**Finding the pressure at which SrS (rock salt) reaches a target minimum direct gap**

Here the task is to tune the pressure until the minimum direct gap of SrS (rock salt) is 2.661 eV, within 0.008 eV. The runs are done with PBEsol in VASP. Keep in mind that runs exist for 0, 1, 2, 3 and 4 GPa only.

Our first run is at 0 GPa. The result is 2.760 eV. With 2 GPa, the next run gives 2.678 eV. This is the only direction left, because the first run used the last setting at one end of the range and its value was too high. The direction was right, the step too small. At 4 GPa, further along, the result is 2.597 eV. Since the results at 2 GPa and 4 GPa bracket the target, we try 3 GPa, which lies between them, and get 2.637 eV. No setting reaches the target. The neighbouring settings 2 GPa and 3 GPa give results on either side of 2.661 eV, but neither is within the tolerance. The closest is 2 GPa, with 2.678 eV. A straight line between the two results reaches 2.661 eV at about 2.4 GPa.

For reference, the following table collects every run from this section in the order they were done.

| pressure (GPa) | minimum direct gap (eV) |
|---|---|
| 0 | 2.760 |
| 2 | 2.678 |
| 4 | 2.597 |
| 3 | 2.637 |